Finding the isotropic strain at which CaSe (rock salt) reaches a given band gap

At which isotropic strain does the band gap of CaSe (rock salt) come to 1.61 eV, to within 0.02 eV? We answer this question with PBEsol calculations in the unnamed plane-wave code. Only the settings -3, -2.5, -2, -0.5, 0, +0.5, +1, +2 and +3 % may be used for runs. Intermediate values are not accessible.

The calculation at −0.5 %, our starting point, gives 1.84 eV.
The value exceeds the target, but one run does not tell us which way to proceed. We therefore try −2.5 %, which gives 1.66 eV.
Drawing a straight line through the two most recent points, we expect the target at roughly −3.06 %. The closest setting we can use is −3 %. It gives 1.61 eV.
This value is close enough to 1.61 eV, and the search is complete after three runs.

We now collect the runs described above in a single table, keeping the order in which they were made.

| strain (%) | band gap (eV) |
|---|---|
| −0.5 | 1.84 |
| −2.5 | 1.66 |
| −3 | 1.61 |